The strain along [0001] under uniaxial stress is to be found at which SiC (wurtzite) has a uniaxial stress of -12.81 GPa, within 1.00 GPa. Calculations are done with PBEsol in GPAW. Runs can be performed at the following settings only: -2.4, -1.2, +1.2 and +2.4 %.

The search begins at +1.2 %, which gives 6.27 GPa. The value so far is too high. Since more stretching needs more tensile stress, -1.2 % was run next. It gave -6.50 GPa.

A linear estimate from the last two runs puts the target near -2.4 %. The closest setting available is -2.4 %, which gives -13.16 GPa. With this, the target of -12.81 GPa is matched within the tolerance. The search ends here.